Out of 14 crystals of three elements, the search looks for one with a band gap of 1.065 eV ± 0.200 eV. Each candidate is calculated in turn with PBE0 in VASP. Prior to these calculations, all structures had been relaxed using PBE+D3(BJ).

For every candidate, the mean atomic mass is available in advance, as shown here.

| candidate | structure | mean atomic mass (u) |
|---|---|---|
| LaGaTe3 | P3m1 | 118.3 |
| Ga2TeS | P-6m2 | 74.8 |
| TiCl2F2 | Cmmm | 31.4 |
| ZrSnS4 | P3m1 | 56.4 |
| ZrHfBr8 | P2 | 90.9 |
| MoSeS | R3m | 69.0 |
| ZrSnCl8 | P2 | 49.4 |
| TiSnF8 | Cmmm | 31.9 |
| BiSbTe3 | R3m | 142.7 |
| ZrHf2Se6 | P-31m | 102.4 |
| Sb2SeS2 | Pnma | 77.3 |
| AlHO2 | Pmn2_1 | 15.0 |
| Ge2CO2 | I-4m2 | 37.9 |
| ZrSnSe4 | P3m1 | 87.6 |

In earlier results for crystals of three elements, the band gap was mostly smaller when the mean atomic mass was higher. This tendency is used to select among the candidates.

The first candidate is LaGaTe3, with a band gap of 1.356 eV. To bring the result down, a crystal with a higher mean atomic mass is chosen, namely BiSbTe3 at 142.7 u, and it yields 0.958 eV. This crystal is the one that was sought, and the search ends here.